# The biaxial strain in the (010) plane that gives CaHfAl5Sb5 (Cm) a chosen volume per atom

For CaHfAl5Sb5 (Cm), the volume per atom depends on biaxial strain in the (010) plane. The aim is a value of 22.564 Å³, within 0.020 Å³. The calculations are done with PBEsol in GPAW 26.7.0. The settings at which a calculation may be performed are restricted to -0.5, 0, +0.5 and +1 %.

A first calculation at 0 % gives 22.674 Å³.

So far the result was too high. It is known that stretching a crystal usually gives it more volume. That pointed to -0.5 % as the next setting. The run gave 22.552 Å³.

The target is 22.564 Å³, and this is within the tolerance. We stop here.